# Finding a target density among crystals with the rock-salt structure

Among 16 crystals with the rock-salt structure, the task is to find one with a density of 6.575 g/cm³, within 0.200 g/cm³. Candidates were run with PET-OMAD-S in UPET 0.3.1, one by one.

For each candidate the mean atomic mass is already known. It is listed here.

```
candidate  mean atomic mass (u)
TlCl                     119.91
GaSb                      95.74
PbSe                     143.09
GaN                       41.87
CdO                       64.20
SrSe                      83.30
TlBr                     142.14
ZnSe                      72.18
LiBr                      43.42
TlF                      111.69
RbH                       43.24
NaH                       12.00
LaSb                     130.34
PbTe                     167.40
HfP                      104.73
BeTe                      68.31
```

The choice is guided by earlier results for crystals with the rock-salt structure. In these, crystals with a higher mean atomic mass mostly also have a higher density. The first candidate is SrSe, whose density comes out at 4.649 g/cm³. The value falls short, which points to a crystal with a higher mean atomic mass. Next is TlCl (119.91 u), giving 6.279 g/cm³. A straight line through the last two results puts the target at a mean atomic mass of about 126.56 u. Of the crystals left, LaSb comes nearest (130.34 u), and it gives 6.339 g/cm³. Below the target, so the search turns to a higher mean atomic mass. For TlBr, with a mean atomic mass of 142.14 u, the result is 6.699 g/cm³. That settles it. This crystal is the one looked for, after four runs in total.